The pressure at which SrS (rock salt) attains a given volume per atom

Calculations with PET-OMat-S in UPET 0.3.1 serve to find the pressure at which the volume per atom of SrS (rock salt) equals 24.4 Å³ within 0.2 Å³. Calculations are available only at 0, 2, 4, 6 and 8 GPa.

The initial run at 6 GPa yields 25.2 Å³. Since pressure lowers the volume per atom and the present value is too high, 8 GPa is the natural next setting. It yields 24.5 Å³. This lies within the tolerance, and the search ends after two runs.